Screening crystals with the Heusler structure for a specified entropy at 298 K

The question was which of 10 crystals with the Heusler structure has an entropy at 298 K of 38.1 J/(K·mol of atoms), within 0.6 J/(K·mol of atoms). The entropy at 298 K was calculated with PBEsol in Quantum ESPRESSO, for one candidate at a time. The candidates are listed below together with their mean atomic mass, known from before.

```
candidate  mean atomic mass (u)
ScAlAu2                  116.47
YAg2Sn                   105.84
HfInCu2                  105.10
LiGa2Rh                   62.32
ZrInCu2                   83.28
YCu2Pb                   105.80
TaNbMo2                  116.44
Al2CuRh                   55.10
TiInCu2                   72.44
LiAlCu2                   40.25
```

Among crystals with the Heusler structure, earlier results indicate that the entropy at 298 K is mostly higher where the mean atomic mass is higher. This served as a guide in the search.

For ScAlAu2, the first candidate, the entropy at 298 K came out as 43.3 J/(K·mol of atoms). The result exceeded the target, and HfInCu2, whose mean atomic mass was 105.10 u, was chosen for its lower mean atomic mass. It gave 38.8 J/(K·mol of atoms). To bring the result down, ZrInCu2 was taken next, as its mean atomic mass of 83.28 u is lower. It gave 37.3 J/(K·mol of atoms). No crystal meeting the criteria was identified in three runs. A mean atomic mass in the range 83.28 u to 105.10 u is indicated by the results and by the rule used for the search, but no candidate that has not yet been tried lies in that range. The best result, 38.8 J/(K·mol of atoms), was obtained for HfInCu2.